The aim is to find which of 10 crystals of the CdI2 type that contain sulfur has a band gap of 1.34 eV, within 0.05 eV, calculating one candidate at a time with r2SCAN+rVV10 in VASP.

Each candidate's volume per atom, taken from earlier calculations, appears in the following table.

\begin{tabular}{lr}
\hline
candidate & volume per atom (Å³) \\
\hline
PtS2 & 18.7 \\
VS2 & 17.1 \\
SiS2 & 18.3 \\
TaS2 & 19.5 \\
TiS2 & 19.2 \\
WS2 & 18.1 \\
PdS2 & 17.6 \\
HfS2 & 22.2 \\
MoS2 & 17.9 \\
ZrS2 & 22.8 \\
\hline
\end{tabular}

The choice of candidates draws on earlier results for crystals of the CdI2 type that contain sulfur, in which those with a larger volume per atom mostly show a larger band gap.

1. The search begins with PdS2, which gives 0.00 eV.
2. The value lies below the target. A candidate with a larger volume per atom is needed. HfS2, at 22.2 Å³, gives 1.35 eV.

The search is complete after two runs, since this crystal meets the target.